### A wanted volume per atom among crystals of three elements

Among 14 crystals of three elements, I want one whose volume per atom is 26.21 Å³, within 0.70 Å³. I run PBE+D3(BJ) in GPAW 26.7.0, one candidate after another. Each candidate with its known mean atomic mass:

```
candidate          mean atomic mass (u)
Pt2Te3S (P3m1)                      134
CdGeI4 (Pm)                         115
TiBr2F2 (Cmmm)                       49
Bi2Te2S (R3m)                       141
LuAlO3 (P6_3/mmc)                    50
Ge2P2Te (P-3m1)                      67
LiGaGe (P6_3mc)                      50
CdSnS2 (R3m)                         74
HfSeS (R3m)                          97
SiSeS (P3m1)                         46
PtSnS4 (P3m1)                        74
B3SbN4 (Pmm2)                        26
OsI2Cl2 (Cmmm)                      103
Ti2NbSe6 (C2/m)                      74
```

My choice follows earlier results for crystals of three elements, in which the volume per atom is mostly larger where the mean atomic mass is higher.

I begin with B3SbN4 and get a volume per atom of 12.83 Å³.

That is below the target. Next is HfSeS, with a higher mean atomic mass of 97 u. Result: 22.89 Å³.

A linear estimate gives a mean atomic mass of about 120 u. Among the remaining candidates, CdGeI4 is closest with 115 u. It gives 35.31 Å³.

A straight line through the last two results puts the target at a mean atomic mass of about 102 u. Of those left, OsI2Cl2 comes nearest, at 103 u. It gives 25.86 Å³.

That is the crystal sought. I needed four runs to find it.